The question addressed here is which of 12 crystals that contain indium has a Fermi velocity of 5.96 ×10⁵ m/s, within 0.30 ×10⁵ m/s. The Fermi velocity is calculated with PBEsol in VASP for one candidate at a time.

Previous calculations supply the mean nearest-neighbour distance of all candidates considered here, which are listed in the following table.

| candidate | structure | mean nearest-neighbour distance (Å) |
|---|---|---|
| InCu | CsCl type | 2.7948 |
| TiInP2 | P4/mmm | 2.5738 |
| InAgSi | I4mm | 2.8371 |
| Li2InCd | Heusler | 2.8512 |
| In2SbN | P4/mmm | 2.7409 |
| InP | WC type | 2.7674 |
| Na3In | Fm-3m | 3.3386 |
| InAgO2 | P3m1 | 2.1025 |
| InSe | rock salt | 2.9048 |
| YInAu2 | Heusler | 2.9800 |
| In3Ag | Cmmm | 3.1393 |
| GaInTeSe | P3m1 | 2.7485 |

The choice of candidates is guided by earlier results for crystals that contain indium, in which the Fermi velocity is mostly higher where the mean nearest-neighbour distance is larger. The search begins with InSe, whose Fermi velocity comes out as 8.80 ×10⁵ m/s. The result is too high, so a candidate with a smaller mean nearest-neighbour distance is needed, and In2SbN, at 2.7409 Å, gives 5.34 ×10⁵ m/s. From a straight line through the last two results, the target should correspond to a mean nearest-neighbour distance of roughly 2.7703 Å, and the nearest remaining candidate, InP with 2.7674 Å, gives 8.68 ×10⁵ m/s. Because the value exceeds the target, GaInTeSe is tried next, since its mean nearest-neighbour distance of 2.7485 Å is smaller. It returns 6.39 ×10⁵ m/s. After four runs, the search ends without a match. Taken together with the rule that guided the selection, the results so far place the wanted crystal at a mean nearest-neighbour distance between 2.7409 Å and 2.7485 Å, yet none of the candidates still untried falls within that interval. The closest result obtained was that of GaInTeSe, at 6.39 ×10⁵ m/s.